Target: a Fermi velocity of 3.069 ×10⁵ m/s for TiCu (WC type), within 0.010 ×10⁵ m/s. Setting varied: pressure. Method: PBEsol in Quantum ESPRESSO. Only the settings 0, 2.5, 5, 7.5 and 10 GPa can be used here, so any value in between has to be judged from these runs.

The first run, at 0 GPa, gives 2.922 ×10⁵ m/s. Starting from an extreme setting, the first result was too low. Settings on that side are exhausted by definition, so we move inward to 5 GPa. The result there is 3.069 ×10⁵ m/s. That meets the target within the tolerance, which ends the search after two runs.